The question here is at which biaxial strain in its plane the band gap of SbAsN2 (single layer) reaches 2.65 eV, within 0.01 eV. It is answered with HSE06@PBE calculations in GPAW. Before these calculations, each structure was relaxed with PBE. Calculations for this entry are available only at 0, +0.75, +1.5 and +2.25 %.

A first calculation at +2.25 % returns 2.60 eV. The opening run sat at the end of the available range and fell short of the target. Only one direction is left to try, so +1.5 % follows, with a result of 2.65 eV. This meets the target of 2.65 eV within the tolerance, and the search is complete.